# Search over biaxial strain in the (110) plane for a target density in PbTiO3 (P4mm)

Task for PbTiO3 (P4mm): tune the biaxial strain in the (110) plane until the density hits 7.69 g/cm³, within 0.02 g/cm³. All runs use PET-MAD-S 1.6 in UPET 0.3.1. The setup allows runs at 0, +1, +2 and +3 % and at no other settings.

At +1 % the calculation returns 7.58 g/cm³. We know that stretching a crystal usually lowers its density. With the value too low, the next setting is 0 %, and it returns 7.70 g/cm³. The result falls within the tolerance, and the search ends.